**Share of Sn replaced by B and the lattice parameter a of SnC (zinc blende)**

Goal: find the share of Sn replaced by B at which the lattice parameter a of SnC (zinc blende) reaches 4.73 Å, within 0.02 Å. Calculations with AM05 in VASP 6.6.1 are used to answer this. Only 0, 6.25, 12.5 and 25 % are available as settings for the runs.

At 6.25 %, the first calculation returns 4.97 Å. Above target so far. To find out which way to go, the next run is at 12.5 % and gives 4.91 Å. Drawing a straight line through the two latest results puts the target at about 31.3 %, so 25 % is used as the nearest available setting. Result: 4.74 Å. That is within tolerance, so the search stops here.